The task is to find which of 14 single layers that contain selenium has an in-plane Young's modulus of 51.40 N/m, within 3.00 N/m. We calculate the in-plane Young's modulus for one candidate at a time with PBEsol in CP2K. We start from the mean nearest-neighbour distance of each candidate, which earlier calculations provide. The table shows the values.

```
candidate   mean nearest-neighbour distance (Å)
InSe                                      2.663
HfSeS                                     2.562
PtSe2                                     2.515
ZrSe2                                     2.685
Al6Te3Se2S                                2.523
ZrTeSe                                    2.752
WSeS                                      2.448
PtSeS                                     2.419
TiSeS                                     2.467
WTeSe                                     2.611
MoSe2                                     2.534
Sn2SeS                                    2.667
In2TeSe                                   2.750
Al2TeSe                                   2.569
```

The choice is guided by what earlier results show for single layers that contain selenium: where the mean nearest-neighbour distance is larger, the in-plane Young's modulus is mostly lower.

Our first candidate, MoSe2, gives an in-plane Young's modulus of 110.36 N/m. We are above the target. The next crystal, ZrTeSe, has a larger mean nearest-neighbour distance (2.752 Å) and gives 50.88 N/m. This is the one we were looking for, found after two runs.